Which of 13 crystals that contain titanium has a density of 4.359 g/cm³, within 0.300 g/cm³? To find out, we calculate the density with r2SCAN in VASP 6.6.1 for one candidate after another. The following table lists the known mean atomic mass of each candidate.

```
candidate,mean atomic mass (u)
BaTi2SnO6 (Amm2),44.8
Ti3Ta5C4 (P3m1),91.4
ZrTi3O8 (Pmmm),30.2
TiReGe (P-62m),102.2
Sc3TiO6 (P-62m),27.9
TiWO5 (Amm2),44.5
Sc2TiGeO7 (Cm),29.3
Hf2TiNbO8 (Cm),52.1
TiTaWMo (Pmmn),127.2
SrTiO3 (Imma),36.7
TiSiN2O (P2_1),24.0
ZrTiO4 (Pmmm),33.8
BaSrTiSnO6 (Pmmm),48.8
```

Earlier results for crystals that contain titanium show that those with a higher mean atomic mass mostly have a higher density. This guides the choice of the next candidate.

1. We start with Sc2TiGeO7. Its density is 3.783 g/cm³.
2. Too low. Moving to a higher mean atomic mass, the search takes ZrTiO4, at 33.8 u, which returns 4.794 g/cm³.
3. Since the result exceeds the target, the next choice is ZrTi3O8, whose mean atomic mass of 30.2 u is lower. It yields 4.530 g/cm³.

This is the crystal we were looking for, and the search ends here.